This entry determines, by rigid-ion Morse calculations in LAMMPS, the biaxial strain in the (100) plane at which Ba3TiSn2O9 (P4/mmm) attains a strain normal to the plane of 0.7 % within 0.1 %. For this question I am restricted to runs at -1.6, -0.8, +0.8 and +1.6 %.

The first run, at -1.6 %, gives 1.4 %.

The value so far is too high. Since a crystal that is stretched in a plane usually gets thinner across it, I move to +0.8 %, which gives -0.7 %.

On a straight line through the last two runs the target lies at about -0.80 %, so I go to -0.8 %, the nearest setting on offer. It gives 0.7 %.

With this value inside the tolerance, the search is complete after three runs.